## Reaching a target lattice parameter a for GaCuSe2 (I-42d) by varying the pressure

Using GPAW 26.7.0 with WC, we search for the pressure at which the lattice parameter a of GaCuSe2 (I-42d) comes to 5.498 Å within 0.006 Å. Runs are only possible at the following settings: 0, 2, 4 and 6 GPa.

The first run, at 0 GPa, gives 5.592 Å.

So far the value is too high. Since pressure usually shortens the lattice parameters, the next run moves to the side that this points to, with 4 GPa, and gives 5.501 Å.

That is within the tolerance, so the search stops here.